Finding the pressure that brings Ga3PN2 (P6_3mc) to a chosen mean nearest-neighbour distance

At which pressure does the mean nearest-neighbour distance of Ga3PN2 (P6_3mc) reach 2.0131 Å, within 0.0010 Å? Calculations with AM05 in SIESTA answer this. We can compute the crystal only at 0, 1.5, 3 and 6 GPa.

Starting at 0 GPa, we get 2.0253 Å. So far the result is too high, and physics points the way: pressure usually brings the atoms closer together. The search therefore tries 3 GPa and obtains 2.0127 Å. That is within the tolerance, so the search stops here.